**Finding the strain along [0001] under uniaxial stress that gives Ta2C (CdI2 type) the wanted c-axis phonon-limited resistivity at 300 K**

We look for the strain along [0001] under uniaxial stress at which Ta2C (CdI2 type) has a c-axis phonon-limited resistivity at 300 K of 13.42 μΩ cm, within 0.20 μΩ cm, and run r2SCAN calculations in the unnamed code to find it. The workflow accepts only 0, +1, +2 and +3 % as settings, so the answer has to come from this list.

Starting at 0 %, we obtain 12.15 μΩ cm. We begin at the edge of the range and get a value that is too low. This leaves one direction open, so we continue with +1 % and obtain 12.88 μΩ cm. Fitting a straight line to the last two runs puts the target near +1.7 %. We take +2 %, the closest setting, which yields 14.01 μΩ cm. Our runs at +1 % and +2 % enclose 13.42 μΩ cm, but both miss it by more than the tolerance, and no setting lies between them. We therefore report +1 % as the closest, with 12.88 μΩ cm. A linear estimate places 13.42 μΩ cm at about +1.5 %.